### Picking out one of the crystals that contain selenium by its effective hole mass

We are looking for a crystal among 11 crystals that contain selenium whose effective hole mass is 0.758 mₑ to within 0.020 mₑ. The effective hole mass is calculated for one candidate after another, using MS2 in VASP 6.6.1. Before these calculations, the structures had been relaxed with another method, PBE. Before starting, it helps to look at the minimum direct gap of the candidates, which earlier calculations have already provided.

| candidate | structure | minimum direct gap (eV) |
|---|---|---|
| TaNbSe5 | Pmn2_1 | 0.81 |
| Zn4SeS3 | R3m | 1.80 |
| Cd4SeS3 | R3m | 1.00 |
| Mg2Zn5CdSe8 | R3m | 1.35 |
| Ge5Te2SeS2 | I4mm | 0.56 |
| MgPbSeS | Pmm2 | 0.51 |
| Pb5Te2SeS2 | I4mm | 0.70 |
| ZnHgSiSe4 | I-4 | 1.61 |
| Cd7SeS6 | R3m | 1.00 |
| Pb2SeS | P3m1 | 1.41 |
| Pb7SeS6 | R3m | 1.42 |

Our choice was guided by earlier results for crystals that contain selenium, which show that those with a larger minimum direct gap mostly also have a larger effective hole mass.

1. We begin the search with Cd7SeS6 and obtain an effective hole mass of 0.440 mₑ.
2. The result is below the target. Following the rule of thumb, we turn to a larger minimum direct gap and try ZnHgSiSe4 (1.61 eV), which gives 0.810 mₑ.
3. From a linear estimate based on the last two results, a minimum direct gap of about 1.52 eV should reach the target. The best match left is Pb7SeS6, at 1.42 eV, which gives 0.763 mₑ.

That matches the target of 0.758 mₑ, and so this crystal is the one sought. The search took three runs in total.